Finding the biaxial strain in the (0001) plane that gives InAgO2 (R-3m) the right elastic constant C13

This search looks for the biaxial strain in the (0001) plane that brings the elastic constant C13 of InAgO2 (R-3m) to 80.63 GPa, to within 0.70 GPa, using PBEsol in Quantum ESPRESSO. Because runs can only be performed at 0, +1.5, +3 and +4.5 %, the question comes down to choosing among these settings.

A first calculation at +1.5 % yields 85.16 GPa. Too high, then. With just one result there is no telling which way to turn, so the search tries 0 % next and obtains 90.44 GPa. A linear estimate from the last two runs points to roughly +2.8 %, so the next run uses the nearest available setting, +3 %, and yields 80.20 GPa. That is within the tolerance, so the search ends there, after three runs.